We search 14 crystals of two elements for one with a mean nearest-neighbour distance of 2.574 Å to within 0.030 Å, computing each candidate in turn with revTPSS in VASP.

The following table gives the known mean atomic mass of every candidate.

| candidate | structure | mean atomic mass (u) |
|---|---|---|
| GeO2 | P4_2/mnm | 34.9 |
| AlAs | zinc blende | 51.0 |
| Ge3N4 | Fd-3m | 39.1 |
| FeNi3 | Cu3Au type | 58.0 |
| Ta3As5 | Pmmm | 114.7 |
| ScN | P6_3/mmc | 29.5 |
| InSn | R-3m | 116.8 |
| SiGe7 | P3m1 | 67.1 |
| GeO2 | rutile | 34.9 |
| SiC | R3m | 20.0 |
| GaSb | zinc blende | 95.7 |
| NiPd | P4/mmm | 82.6 |
| Ti2Rh | I4/mcm | 66.2 |
| BAs | NiAs type | 42.9 |

Earlier results for crystals of two elements show that a higher mean atomic mass mostly goes with a larger mean nearest-neighbour distance, which guides the choice of candidates. The search begins with ScN. Its calculated mean nearest-neighbour distance is 2.156 Å. This is too low, so a crystal with a higher mean atomic mass follows: FeNi3, with 58.0 u. It gives 2.467 Å. The last two results, joined by a straight line, point to a mean atomic mass of roughly 67.8 u. SiGe7, with 67.1 u, is nearest among those left and returns 2.447 Å. Contrary to the expected trend, SiGe7 moves the result away from the target. The mean atomic mass is clearly not the whole story. To raise the result, the search moves to a higher mean atomic mass with NiPd (82.6 u), which gives 2.590 Å. No further candidates need to be examined, since this crystal meets the tolerance.